**Setting the band gap of SrTiO3 (cubic perovskite) by isotropic strain**

Calculations with PBEsol in the unnamed code were run to find the isotropic strain that brings the band gap of SrTiO3 (cubic perovskite) to 1.87 eV, within 0.01 eV. At present, runs can be set up at -3, -2.4, -1.8, -1.2, -0.6 and 0 % only.

The first run, at 0 %, gives 1.85 eV. A value that is too low, from a first run at an extreme setting, leaves settings on one side only. Next in line was −0.6 %, which gave 1.88 eV.

With this, the search is complete after two runs. An interpolation between the runs places exactly 1.87 eV at about −0.400 %.